### A search over the pressure for a given elastic constant C12 of Na2Te (antifluorite)

We wanted to find the pressure at which the elastic constant C12 of Na2Te (antifluorite) came to 21.8 GPa, within 1.0 GPa, and answered this with PBEsol calculations in Quantum ESPRESSO 7.5. Calculations were limited to the settings 0, 2, 4 and 6 GPa.

The search started with a run at 0 GPa, which gave 13.1 GPa.

With the first run at the end of the available range and its result too low, every remaining candidate lay on one side. We took 2 GPa next and obtained 21.5 GPa. This was within the tolerance of the target, and the search ended after two runs.